# Picking a crystal by its minimum optical phonon frequency from crystals of space group P2_1/m

Here the search runs over crystals, not settings: 10 crystals of space group P2_1/m, each calculated in turn with PET-OMat-S+D3(BJ) in UPET, until one has a minimum optical phonon frequency of 24 cm⁻¹ within 2 cm⁻¹. We start from the volume per atom values of the candidates, which come from earlier calculations:

```
candidate   volume per atom (Å³)
In3BiS6                     22.9
Sn2Se3S                     25.1
ZrS3                        20.1
GaIn3Se4                    28.2
W2TeSe3                     21.3
BeGa2O4                     11.5
BiSbSe2I2                   31.4
CdHgBr2Cl2                  27.9
WMoSe3S                     19.3
InBiSe3                     26.6
```

In earlier results for crystals of space group P2_1/m, the minimum optical phonon frequency mostly falls as the volume per atom rises, so a larger volume per atom points to a lower minimum optical phonon frequency. This guides our choice.

Candidate one is InBiSe3, and its minimum optical phonon frequency is 42 cm⁻¹. The result is above the target, so we move to a larger volume per atom. The crystal BiSbSe2I2, at 31.4 Å³, gives 24 cm⁻¹. That is close enough to the target of 24 cm⁻¹, so this crystal is the answer.